**The maximum zone-centre phonon frequency without LO shift of crystals that contain magnesium and the search for a wanted value**

This section follows a search among 12 crystals that contain magnesium for a maximum zone-centre phonon frequency without LO shift of 321 cm⁻¹, within 9 cm⁻¹, in which the candidates are calculated one at a time with PET-OMat-S in UPET.

Previous calculations have already established the bulk modulus of the candidates, and these values are listed here.

```
candidate      structure  bulk modulus (GPa)
MgCd3HgS5            R3m               52.92
MgHg3S4               Pm               50.75
Mg5TeS4            I-4m2               48.70
MgFeSe2               Cm               48.83
MgMnBi      half-Heusler               41.21
Ba2MgTeO6          Fm-3m              109.73
Mg4CdSe4S           Imm2               46.51
Mg2Hg2SeS3          P3m1               49.57
Mg5Zn3SeS7          P3m1               57.60
Mg4PbAs2P2        P4/mmm               37.73
MgCoO2            Pmn2_1              123.55
Mg2Hg2Te3S          Pmm2               36.30
```

Earlier results for crystals that contain magnesium show that those with a higher bulk modulus mostly have a higher maximum zone-centre phonon frequency without LO shift as well, and this guides the choice among the candidates.

The search starts with MgMnBi, and the result is 201 cm⁻¹.

Since the result falls short of the target, we turn to a higher bulk modulus and take Mg5Zn3SeS7, with 57.60 GPa, which gives 393 cm⁻¹.

The last two results, read as a straight line, place the target at a bulk modulus of about 51.45 GPa. This points to MgHg3S4, the nearest of the remaining candidates at 50.75 GPa, which gives 318 cm⁻¹.

At 318 cm⁻¹, the result for MgHg3S4 falls within the tolerance, and no further candidates need to be calculated.